I wanted to find which of 14 crystals of four elements has an effective hole mass of 1.114 mₑ, within 0.090 mₑ, calculating the effective hole mass for one candidate at a time with r2SCAN+D3(BJ)-ATM in the unnamed code. For each candidate, the band gap from earlier calculations is as follows.

| candidate | band gap (eV) |
|---|---|
| Cd2AgCCl (Imma) | 1.45 |
| AlGaAg2S4 (I-4) | 2.08 |
| Al2Ga4As3P3 (P1) | 1.71 |
| SrCaTi2O6 (Cmmm) | 2.31 |
| MgHfSi2O7 (C2) | 5.55 |
| GaCuSeS (Cc) | 0.96 |
| Zn4SiSnO8 (F-43m) | 2.08 |
| AlGaAu2O4 (R-3m) | 0.55 |
| CaGaAsO (P6_3mc) | 2.10 |
| LaY3Al4O12 (Im-3m) | 3.56 |
| WMoSeS3 (P3m1) | 1.04 |
| ScAlIn2N4 (C2) | 2.22 |
| In4TeSeS2 (P3m1) | 0.62 |
| ZrHfGe2O8 (Cm) | 4.58 |

I guide the choice by a trend seen in earlier results for crystals of four elements: those with a larger band gap mostly have a larger effective hole mass.

I started with ScAlIn2N4 and obtained 0.716 mₑ.

Since the value falls short of the target, I took SrCaTi2O6, whose band gap is larger at 2.31 eV. The result was 1.144 mₑ.

That matches the target of 1.114 mₑ within the tolerance, so this is the crystal I was after.